# A prescribed volume per atom for Cu2IN (C2) and the strain along [001] under uniaxial stress required to reach it

For Cu2IN (C2), the strain along [001] under uniaxial stress is sought at which the volume per atom amounts to 19.26 Å³, with a tolerance of 0.01 Å³. Calculations with PBEsol in VASP 6.6.1 serve to find it. The settings open to calculation are restricted to -3, -2, -1 and 0 %.

The starting point is 0 %, for which 19.31 Å³ is found.

Because the current result is too high and stretching a crystal usually gives it more volume, the search proceeds to −1 %. The value found there is 19.26 Å³.

This is within the tolerance, and the search ends.